## Finding a crystal with a chosen band gap among crystals that contain silicon

The task is to find, among 11 crystals that contain silicon, one with a band gap of 4.3 eV (within 0.2 eV). Candidates are calculated one by one using HISS in the unnamed code. The structures come from an earlier relaxation with HSE06. Already known for all candidates is the mean atomic mass, listed below.

```
candidate           mean atomic mass (u)
Cd2SiSnP4 (I-4)                    61.94
MnCuAgSiTe4 (I-4)                  95.60
CuAgHgSiTe4 (I-4)                 113.81
Li2HgSiSe4 (I-42m)                 69.80
SiSe2 (C222_1)                     62.01
RuSi (P2_13)                       64.58
Cu2SiS3 (Cmc2_1)                   41.89
Li2HgSiSe4 (Aem2)                  69.80
Li2HgSiSe4 (I-4)                   69.80
ZnSiO3 (R-3)                       28.29
MgSiO3 (Cmcm)                      20.08
```

The choice is guided by earlier results for crystals that contain silicon. There, crystals with a higher mean atomic mass mostly had a smaller band gap. Candidate one is Cd2SiSnP4, which gives 2.4 eV. The result is too low. We move to Cu2SiS3, whose mean atomic mass is lower at 41.89 u, and get 3.0 eV. The last result sits below the target. Next comes ZnSiO3, with its lower mean atomic mass of 28.29 u, and it gives 7.1 eV. After three runs, nothing fits. Judging from the results and the search rule, the mean atomic mass we need should lie between 28.29 u and 41.89 u, and no candidate left to try has a value there. Nearest was Cu2SiS3, with 3.0 eV.